In this exercise, the volume per atom of 11 crystals of space group P3m1 is calculated one at a time with optB88-vdW in SIESTA until one comes within 0.8 Å³ of 17.0 Å³.

For every candidate, the mean atomic mass is already available:

| candidate | mean atomic mass (u) |
|---|---|
| Zr2Te2SeS | 91.45 |
| In4SbP3 | 84.25 |
| AlBPN | 20.69 |
| In4SbAs3 | 100.73 |
| AlGaIn4N6 | 53.34 |
| AlIn2AsP2 | 65.58 |
| LiAlO2 | 16.48 |
| In4SbN3 | 77.88 |
| Ba3SnI8 | 128.83 |
| ZnBeS2 | 34.63 |
| Ge2SbAsTe5 | 108.88 |

For crystals of space group P3m1, the mean atomic mass and the volume per atom mostly rise together in earlier results, with a higher mean atomic mass going with a larger volume per atom. The choice below follows this. First, LiAlO2 is calculated, giving 10.3 Å³. With the value below the target, ZnBeS2 is chosen for its higher mean atomic mass of 34.63 u. It yields 17.4 Å³. That is within the tolerance, so this crystal is the answer, found after two runs.